## Finding the pressure that gives AlB3N4 (Amm2) a chosen change in volume per atom

We want the change in volume per atom of AlB3N4 (Amm2) to come to −4.88 %, within 0.20 %, and ask which pressure achieves this. The answer comes from rVV10 calculations in the unnamed code. The choice is restricted to 0.5, 1, 1.5 and 2 GPa, since these are the only settings at which a run can be made.

At 1 GPa, the starting point, the result is −2.78 %. The value is too high, but from one run we cannot tell the direction. So we try 1.5 GPa, which gives −3.93 %.

A linear estimate from the last two runs puts the target near 1.91 GPa. The nearest setting we can use is 2 GPa, and it gives −4.98 %. This result lies within the tolerance, which completes the search.